Search over pressure for Si3N4 (P6_3/m). Goal: minimum direct gap 5.35 eV ± 0.01 eV. Each run uses r2SCAN in Quantum ESPRESSO. The crystal structures were relaxed beforehand with PBEsol. The available settings are limited to 0, 5, 10 and 20 GPa.

At 5 GPa the result is 5.28 eV. The value is too low, and one run does not show the direction. A second run at 10 GPa gives 5.35 eV. The target is 5.35 eV, and this result is within tolerance. The search ends after two runs.